# Matching a wanted longitudinal speed of sound among crystals that contain lead

Among 11 crystals that contain lead, we seek one whose longitudinal speed of sound is 2.70 km/s, within 0.08 km/s. Calculations with PET-OMat-S in UPET 0.3.1 check the candidates one at a time. The table below gives the mean atomic mass of each candidate, which is known in advance.

| candidate | mean atomic mass (u) |
|---|---|
| Fe3Ge2Pb (P6/mmm) | 87 |
| Zn2Pb3Se2S3 (Cm) | 101 |
| CsPbCl3 (cubic perovskite) | 89 |
| CdPbTeSe (R3m) | 132 |
| SnPb2S3 (P-3m1) | 105 |
| ZnNi2Pb (Heusler) | 97 |
| Cd5PbS6 (Cm) | 80 |
| InFe2Pb (Imm2) | 108 |
| Si2PbN4 (P2_1/m) | 46 |
| Ca6PbBiN2 (Fm-3m) | 68 |
| InPb (R-3m) | 161 |

For crystals that contain lead, earlier results point one way. When the mean atomic mass is higher, the longitudinal speed of sound is mostly lower. That helps decide which candidate to try. Fe3Ge2Pb comes first. It gives 4.63 km/s. Too high. CdPbTeSe has a higher mean atomic mass, namely 132 u, so it comes next. It gives 2.99 km/s. To bring the value down, we need a higher mean atomic mass. InPb has 161 u and gives 2.26 km/s. So the search comes up empty. The wanted mean atomic mass should sit between 132 u and 161 u. That follows from the results so far and from the rule that guided the search. But none of the remaining candidates lies in that range. The closest was CdPbTeSe, with 2.99 km/s.